Films that contain cadmium: search for a set ionisation energy

Calculations with PBE in GPAW 26.7.0 were made for one candidate after another, to find among 10 films that contain cadmium one with an ionisation energy of 5.608 eV within 0.070 eV. Before the search, the band gap of each candidate was known from earlier calculations. The values were these.

| candidate | crystal structure | film | band gap (eV) |
|---|---|---|---|
| CdPbTe2(11-20) | R-3m | 4.5 Å | 1.1 |
| CaCd2As2(11-20) | P-3m1 | 8.9 Å | 0.4 |
| Mg3CdO4(010) | C2/m | 4.6 Å | 0.2 |
| CdP2(010) | Pna2_1 | 11.0 Å | 0.9 |
| MgZn2CdS4(11-20) | P3m1 | 6.0 Å | 2.5 |
| CdZnS2(11-20) | P3m1 | 8.0 Å | 2.1 |
| Cd2SeS(11-20) | P3m1 | 4.3 Å | 2.2 |
| ZnCd2Se3(100) | I-4m2 | 4.3 Å | 1.9 |
| MgZn2CdTe4(010) | Cm | 4.5 Å | 2.3 |
| Cd2TeS(11-20) | R3m | 8.9 Å | 1.4 |

The choice of candidates followed earlier results for films that contain cadmium, in which a larger band gap mostly came with a higher ionisation energy.

The first candidate, ZnCd2Se3(100), gave an ionisation energy of 5.695 eV.

This was too high, so a crystal with a smaller band gap came next: Cd2TeS(11-20), with 1.4 eV. It gave 5.563 eV.

This crystal met the tolerance, and the search stopped after two runs.